# Finding the biaxial strain in the (0001) plane that gives AlGaCu2O4 (P-3m1) the wanted minimum direct gap

This page tracks a search: what biaxial strain in the (0001) plane brings the minimum direct gap of AlGaCu2O4 (P-3m1) to 1.779 eV, to within 0.009 eV? The calculations use PBE in the unnamed code. Only 0, +1, +2 and +3 % are available as settings for the runs.

We start at 0 % and get 1.948 eV. Our first run sits at an extreme setting, and its value comes out too high. Only settings on one side remain, so we try +2 % next, which gives 1.840 eV. From the last two runs, a linear estimate gives about +3.1 %. The nearest setting we can use is +3 %, and it gives 1.775 eV. That is close enough to the target of 1.779 eV, and the search ends.